The goal is a uniaxial stress of 4.01 GPa for BP (zinc blende), within 0.40 GPa. We change the strain along [111] under uniaxial stress and calculate the uniaxial stress with PBE+D3(BJ), using VASP. The available settings are -1, -0.5, +0.5 and +1 %. No other values can be used.

Run 1 is at -1 %. We get -4.33 GPa.
With -0.5 % we get -2.14 GPa. We chose this setting because the last value was too low and more stretching needs more tensile stress.
A linear estimate from the last two runs gives about +0.90 %. The nearest setting available is +1 %. There we get 4.15 GPa.
This is within the tolerance, so the search ends.